Selecting among crystals that contain fluorine by minimum direct gap

A minimum direct gap of 7.29 eV, to within 0.20 eV, is sought among 9 crystals that contain fluorine. Each candidate in turn is calculated with TPSS in VASP 6.6.1. The structures used had previously been relaxed with PBE.

The search is guided by the mean atomic mass, known for all candidates and given below.

\begin{tabular}{lr}
\hline
candidate & mean atomic mass (u) \\
\hline
CsCdIF2 (Pmmm) & 82.0 \\
KF (rock salt) & 29.0 \\
CsP4F13 (I-4) & 28.0 \\
PbF2 (fluorite) & 81.7 \\
InTlBi2F8 (Cm) & 74.1 \\
CsPbIF2 (Pmmm) & 101.0 \\
MgF2 (rutile) & 20.8 \\
CdPbF4 (P4/mmm) & 65.9 \\
Na2LiAg2F5 (Imm2) & 36.4 \\
\hline
\end{tabular}

For crystals that contain fluorine, previous results indicate that the mean atomic mass and the minimum direct gap tend to move in opposite directions, a higher mean atomic mass mostly accompanying a smaller minimum direct gap. The next candidate is chosen with this in mind.

1. For CsP4F13, the first candidate, the minimum direct gap comes out at 5.05 eV.
2. That falls short, so the next candidate is MgF2, with a lower mean atomic mass of 20.8 u. The calculation gives 7.17 eV.

The crystal sought has therefore been found, after two runs.